Locating the biaxial strain in the (0001) plane at which Mg2TiGeO6 (R3) reached the desired mean nearest-neighbour distance

The search concerned Mg2TiGeO6 (R3): at which biaxial strain in the (0001) plane would its mean nearest-neighbour distance be 1.9160 Å, within 0.0009 Å? It was carried out with MACE-MPA-0 in MACE. No settings other than -0.5, 0, +0.5 and +1 % could be used for the runs.

At 0 %, the first calculation yielded 1.9177 Å. The value obtained so far was too high. Since stretching a crystal usually moves its atoms apart, the next run used -0.5 %, which gave 1.9132 Å. Although the target of 1.9160 Å lay between the results of the adjacent settings -0.5 % and 0 %, neither result fell within the tolerance. 0 % came closest, giving 1.9177 Å. Interpolating linearly between the two results, the target would have been reached at about -0.19 %.